This memo tracks a search: for Rh (fcc), what pressure brings the lattice parameter a to 3.759 Å within 0.002 Å? Each run uses PBEsol in Quantum ESPRESSO. For this study, runs are limited to 0, 2, 4, 6 and 8 GPa, with nothing in between.

Starting point: 0 GPa, which gives 3.783 Å. So far the result is too high. We know that pressure usually shortens the lattice parameters, so that points to 4 GPa as the next setting. It gives 3.767 Å. A linear estimate from the last two points puts the target near 6.0 GPa, so we run the closest setting, 6 GPa, and get 3.759 Å. Good enough: it is inside the tolerance band around 3.759 Å, so no further runs are needed.